Here the task is to pick, out of 11 chlorine-doped crystals, one whose substitution energy is 2.141 eV, within 0.200 eV. Each candidate is run separately with PET-MAD-S 1.6 in UPET.

The table below lists the change in volume per atom of each candidate, as known from earlier calculations.

| candidate | crystal structure | defect | change in volume (%) |
|---|---|---|---|
| HfTaB2 | P4/mmm | Cl-doped, cell of 32 atoms | 1.78 |
| LiInSe2 | I4_1/amd | Cl-doped, cell of 32 atoms | −0.13 |
| WMoN2 | P3m1 | Cl-doped, cell of 32 atoms | 3.41 |
| ZrHf2CN2 | P3m1 | Cl-doped, cell of 24 atoms | 2.93 |
| Mo4BP2C | P-3m1 | Cl-doped, cell of 32 atoms | 1.03 |
| Hf2TiCN2 | P3m1 | Cl-doped, cell of 24 atoms | 3.49 |
| PdTe | NiAs type | Cl-doped, cell of 32 atoms | −0.46 |
| ZrHfC2 | R-3m | Cl-doped, cell of 28 atoms | 2.65 |
| MoP | WC type | Cl-doped, cell of 36 atoms | 0.34 |
| Zn3Hg3Se2S4 | P3m1 | Cl-doped, cell of 36 atoms | 0.58 |
| W2C | P-31m | Cl-doped, cell of 27 atoms | 4.16 |

Going by earlier results for chlorine-doped crystals, those with a larger change in volume per atom mostly have a higher substitution energy. This guides which one to try.

I began with Cl-doped HfTaB2 and got a substitution energy of −1.044 eV. Too low. Moving to a larger change in volume per atom, the next candidate is Cl-doped W2C at 4.16 %, giving 5.446 eV. From a linear estimate, the target should be near a change in volume per atom of 2.95 %. Among the remaining crystals, Cl-doped ZrHf2CN2 (2.93 %) is closest and gives 2.258 eV. Close enough: this is the crystal that was wanted.